**Adjusting the isotropic strain to set the volume per atom of ZnS (wurtzite)**

We want to find the isotropic strain at which ZnS (wurtzite) has a volume per atom of 20.58 Å³, give or take 0.09 Å³. The runs use PBE in the unnamed code. Keep in mind that calculations can be run only at 0, +0.6, +1.2, +1.8, +2.4 and +3 %, so the answer has to be one of these settings.

A first run at 0 % yields 20.18 Å³. The result so far is too low, and a stretched lattice has more volume per atom. On that basis the search continues with +1.2 %, which returns 20.92 Å³. Drawing a straight line through the last two results, we expect the target at about +0.65 %. The nearest setting we can use is +0.6 %, and it gives 20.55 Å³. The result lies within the tolerance, which completes the search after three runs.